**Searching crystals that contain nitrogen for a target elastic constant C44**

Which of 11 crystals that contain nitrogen has an elastic constant C44 of 106.01 GPa, within 6.00 GPa? Candidates are calculated one at a time with PET-OMat-S in UPET.

The table below collects the formation energy of each candidate, known from previous calculations.

| candidate | formation energy (eV/atom) |
|---|---|
| Mg6Zn2PN (P4/mmm) | -0.12 |
| Sc2HfN3 (P-3m1) | -1.98 |
| TaNb2N3 (P-6m2) | -1.17 |
| RbScCuN2 (P-4m2) | -0.45 |
| Hf3VN4 (Pm-3m) | -1.60 |
| Ce2AsN (R-3m) | -1.35 |
| Al4InBN6 (P3m1) | -0.92 |
| Zr2Nb3C2N3 (R3m) | -1.12 |
| ZrHfN2 (I4_1/amd) | -1.82 |
| Al2TeN (R-3m) | -0.05 |
| W4MoN5 (P-6m2) | -0.25 |

Earlier results for crystals that contain nitrogen show that those with a higher formation energy mostly have a lower elastic constant C44. This guides the choice among the candidates. Al4InBN6 is calculated first and gives 64.33 GPa. Too low. Next is Ce2AsN, which has a lower formation energy (-1.35 eV/atom), giving 66.19 GPa. With the value too low, ZrHfN2 comes next for its lower formation energy of -1.82 eV/atom, and it gives 103.21 GPa. That matches the target within tolerance, and the search ends with this crystal.